We search 11 crystals of space group R-3 for one with an elastic constant C33 of 305.5 GPa, allowing 7.0 GPa either way. Each candidate is calculated on its own, with rigid-ion Morse in LAMMPS. Each candidate's mean nearest-neighbour distance is known from earlier calculations, as shown in this table:

| candidate | mean nearest-neighbour distance (Å) |
|---|---|
| MgSnO3 | 2.0207 |
| ZnGeO3 | 1.8732 |
| GeSn3O8 | 1.9657 |
| ScAlO3 | 1.8978 |
| MgGeO3 | 1.8793 |
| MgSiO3 | 1.7578 |
| ZnSnO3 | 2.0128 |
| Ba2Zr2Ge3O12 | 1.9590 |
| ZnSiO3 | 1.7517 |
| ZrZnO3 | 2.0658 |
| Al2O3 | 1.7688 |

Here is a helpful pattern from earlier results: among crystals of space group R-3, the elastic constant C33 mostly falls as the mean nearest-neighbour distance rises. So we let the mean nearest-neighbour distance guide our choice.

We start with Ba2Zr2Ge3O12. Its elastic constant C33 comes out as 203.4 GPa.

That is too low, so next we try a crystal with a smaller mean nearest-neighbour distance: ZnGeO3, whose mean nearest-neighbour distance is 1.8732 Å. It gives 317.2 GPa.

The linear estimate from the last two results is a mean nearest-neighbour distance of about 1.8820 Å. Among those left, MgGeO3 is nearest at 1.8793 Å, and its result is 304.4 GPa.

This crystal matches the target of 305.5 GPa, so we are done after three runs.